At what pressure does the density of GeSnPbC (P3m1) reach 7.88 g/cm³, within 0.03 g/cm³? Calculations with rev-vdW-DF2 in VASP answer the question. The calculations could be run only at 0, 1, 2 and 4 GPa.

The first run, at 0 GPa, gives 7.39 g/cm³.

So far the value is too low. Physics tells us that pressure raises the density. That points the search toward 1 GPa. The run there gives 7.53 g/cm³.

The last two runs define a straight line. It hits the target at roughly 3.5 GPa. At 4 GPa, the nearest setting, the value is 7.89 g/cm³.

This meets the target closely enough, and the search ends.